We look for a crystal with a substitution energy of -2.92 eV, allowing 0.30 eV, among 12 tin-doped crystals that contain carbon. One candidate at a time is calculated with PBEsol in VASP.

Previous calculations provide the distance to the site's neighbours of each candidate. They are listed in the table below.

| candidate | crystal structure | defect | mean distance to neighbours (Å) |
|---|---|---|---|
| Zr3NbC4 | R-3m | Sn-doped, cell of 32 atoms | 2.33 |
| NbC | rock salt | Sn-doped, cell of 32 atoms | 2.26 |
| HfTaNb2C4 | P4/mmm | Sn-doped, cell of 32 atoms | 2.29 |
| Hf4CN3 | Pm-3m | Sn-doped, cell of 32 atoms | 2.36 |
| ZrTiCN | R3m | Sn-doped, cell of 28 atoms | 2.27 |
| HfTi3C2N2 | P4/mmm | Sn-doped, cell of 32 atoms | 2.24 |
| TaC | rock salt | Sn-doped, cell of 32 atoms | 2.25 |
| TiNbAlC | P-6m2 | Sn-doped, cell of 32 atoms | 2.98 |
| Ti4AlSbC2 | P-6m2 | Sn-doped, cell of 32 atoms | 3.01 |
| Ti4CN | Cmmm | Sn-doped, cell of 24 atoms | 2.32 |
| MgSc6CdC2 | Fm-3m | Sn-doped, cell of 40 atoms | 3.18 |
| Ti4Al2CN | P-3m1 | Sn-doped, cell of 32 atoms | 2.94 |

To choose among the candidates, we use what earlier results for tin-doped crystals that contain carbon show: a larger distance to the site's neighbours mostly comes with a lower substitution energy.

The first candidate is Sn-doped Ti4AlSbC2, with a substitution energy of -0.62 eV.

The value is too high. A larger distance to the site's neighbours should help, so Sn-doped MgSc6CdC2 (3.18 Å) is next. Its result is -3.11 eV.

With this result the search is complete, and this is the crystal that was looked for.